### Which strain along [010] under uniaxial stress gives CuPtAsS2 (Cmc2_1) the right mean nearest-neighbour distance

The question here is at which strain along [010] under uniaxial stress the mean nearest-neighbour distance of CuPtAsS2 (Cmc2_1) reaches 2.281 Å, within 0.001 Å. We'll answer it with r2SCAN calculations in the unnamed code. We can only run it at -2.4, -1.2, 0, +1.2 and +2.4 %, so those are the settings to pick from.

At 0 %, the result is 2.290 Å.

The value so far is too high, and we know that stretching a crystal usually moves its atoms apart. That points us to -2.4 %, which gives 2.282 Å.

This result meets the target within the tolerance, and with two runs made, we're finished.